## Selecting from crystals of space group P4mm by mean nearest-neighbour distance

Of 10 crystals of space group P4mm, one was sought with a mean nearest-neighbour distance of 2.777 Å, within 0.020 Å. The mean nearest-neighbour distance was calculated candidate by candidate, using SevenNet-l3i5 in SevenNet.

Before the runs, the mean atomic mass of all candidates was available, as follows.

| candidate | mean atomic mass (u) |
|---|---|
| Fe2Co3Ag3 | 76.5 |
| CaHf2PbO6 | 70.0 |
| LaCeTa2S2 | 117.5 |
| Ba2VBiN4 | 73.8 |
| Pd6Si5Ge | 71.0 |
| NaSc2NbO6 | 30.2 |
| Pd3IrSi4 | 78.0 |
| NaLaTiSnO6 | 42.4 |
| Mn3GaCo3Sn | 66.3 |
| ZrHfPb2O6 | 78.0 |

Guide for the choice: in earlier results for crystals of space group P4mm, those with a higher mean atomic mass mostly also had a larger mean nearest-neighbour distance.

Started with Pd6Si5Ge, which gave 2.488 Å.

Since the value was too low, the next candidate needed a higher mean atomic mass. LaCeTa2S2, at 117.5 u, was run and gave 2.776 Å.

That matched the target of 2.777 Å within the tolerance, and the search among crystals stopped here.